Finding the biaxial strain in the (001) plane that gives TiRu5W4 (P4/mmm) a chosen density

Target: a density of 14.558 g/cm³ ± 0.020 g/cm³ for TiRu5W4 (P4/mmm). Setting varied: biaxial strain in the (001) plane. Method: PBEsol, run in VASP. Only the settings 0, +0.8, +1.6 and +2.4 % are available for runs.

The first run, at 0 %, gives 14.779 g/cm³. So far the value is too high, and stretching a crystal usually lowers its density. Hence the next run uses +0.8 %. Result: 14.670 g/cm³. A straight line through the last two runs reaches the target at about +1.62 %. The nearest available setting is +1.6 %, which gives 14.560 g/cm³. This matches the target of 14.558 g/cm³ within the tolerance, so the search ends after three runs.